**Search among copper-doped crystals for a crystal with a set substitution energy**

It is to be found which of 8 copper-doped crystals reaches a substitution energy of 2.52 eV to within 0.06 eV. For this, MACE-MPA-0 calculations in MACE are run on one candidate at a time.

Earlier calculations provide the distance to the site's neighbours of every candidate, as shown below.

```
candidate   crystal structure                      defect  mean distance to neighbours (Å)
KNa2BN2                I4/mmm  Cu-doped, cell of 30 atoms                             2.21
AlRh                CsCl type  Cu-doped, cell of 32 atoms                             2.63
In2Ag                  I4/mcm  Cu-doped, cell of 24 atoms                             2.89
TiZn2O4                P4_122  Cu-doped, cell of 28 atoms                             2.00
HfFe2             cubic Laves  Cu-doped, cell of 24 atoms                             2.50
LiZnFe2As2               P4mm  Cu-doped, cell of 24 atoms                             2.69
Zn3CdO4                  P3m1  Cu-doped, cell of 32 atoms                             2.04
Zn2Al3GaO8               R-3m  Cu-doped, cell of 28 atoms                             1.99
```

The selection is guided by a trend seen in earlier results for copper-doped crystals: where the distance to the site's neighbours is larger, the substitution energy is mostly lower.

A first calculation was made for Cu-doped KNa2BN2, giving 1.01 eV.

The value is too low. The search moves to a smaller distance to the site's neighbours. For Cu-doped Zn2Al3GaO8, with 1.99 Å, the result is 2.51 eV.

The target of 2.52 eV is met by this crystal, so the search is ended here.